### The mean nearest-neighbour distance of crystals that contain gallium: a targeted search

The question is which of 14 crystals that contain gallium has a mean nearest-neighbour distance of 1.953 Å, within 0.030 Å. We calculate the mean nearest-neighbour distance for one candidate at a time, with rev-vdW-DF2 in CP2K 2026.2.

Before the search, the mean atomic mass of each candidate is available. The values are these:

```
candidate,structure,mean atomic mass (u)
Sc2Al2GaN5,C2/m,28.4
AlGa3As2P2,Pm,56.0
GaAuCl4,C2/m,68.1
Ga2PN,R-3m,46.1
Li2GaIr,F-43m,69.0
GaPt2,P-62m,153.3
YAlGaN3,P2_1,37.9
LuGa3,Cu3Au type,96.0
GaAlN2,P3m1,31.2
GaPt2Bi,Pmmn,167.2
Ga3InSb4,P-43m,101.4
Li2AlGaC2,P-4m2,22.4
GaInSbN,Pmm2,80.1
YAl2Ga3N6,Cm,36.3
```

The choice is guided by earlier results for crystals that contain gallium. In those, crystals with a higher mean atomic mass mostly show a larger mean nearest-neighbour distance.

We begin with GaAlN2. Result: 1.918 Å.

We are below the target and go to a higher mean atomic mass: the calculation for YAl2Ga3N6, with a mean atomic mass of 36.3 u, yields 1.941 Å.

That meets the target of 1.953 Å, so the search stops with this crystal.